## The maximum atomic spin moment across crystals of three elements and the search for a match

We searched 9 crystals of three elements for a maximum atomic spin moment of 6.94 μB (within 0.20 μB). The maximum atomic spin moment of each candidate was computed in turn with PBE+U in VASP.

For reference, the table below lists the volume per atom of each candidate, taken from earlier calculations.

| candidate | structure | volume per atom (Å³) |
|---|---|---|
| Li5V2F13 | C2/m | 10.58 |
| Ca3Cr2O6 | I4/mmm | 12.84 |
| Eu2Cu3As4 | Ibam | 20.34 |
| MnCu2F8 | P2_1/c | 12.18 |
| Eu3Ir4Pb4 | I-43m | 26.15 |
| V2HgO4 | I4_1/a | 12.75 |
| Fe4SiO8 | P-1 | 11.32 |
| Nb2Mn3O8 | C2/c | 13.60 |
| Na3GdBr6 | P2_1/c | 31.41 |

For crystals of three elements, earlier results indicate that the maximum atomic spin moment is mostly larger where the volume per atom is larger. We rely on this when choosing candidates. We begin with MnCu2F8, whose maximum atomic spin moment comes out at 3.21 μB. This is too low, so we turn to a crystal with a larger volume per atom: Eu3Ir4Pb4, whose volume per atom is 26.15 Å³. It gives 6.76 μB. This meets the target of 6.94 μB within the tolerance, so the search ends with this crystal.